# Finding the biaxial strain in the (100) plane that gives SnSe (Pnma) the wanted volume per atom

At which biaxial strain in the (100) plane does SnSe (Pnma) have a volume per atom of 27.91 Å³? We accept a deviation of 0.10 Å³. The calculations use rev-vdW-DF2 in VASP 6.6.1. You can run the calculation at -2.4, -1.2, 0, +1.2 and +2.4 %, but at no other setting.

First we calculate at -1.2 %. This gives 26.84 Å³.

The value so far is too low. Since stretching a crystal usually gives it more volume, we move to 0 %. It gives 27.36 Å³.

A straight line through the last two runs reaches the target at about +1.3 %. The nearest available setting is +1.2 %. It gives 27.86 Å³.

This is close enough to 27.91 Å³. We stop after three runs.

All runs are collected in the following table, in the order in which they were made.

| strain (%) | volume per atom (Å³) |
|---|---|
| -1.2 | 26.84 |
| 0 | 27.36 |
| 1.2 | 27.86 |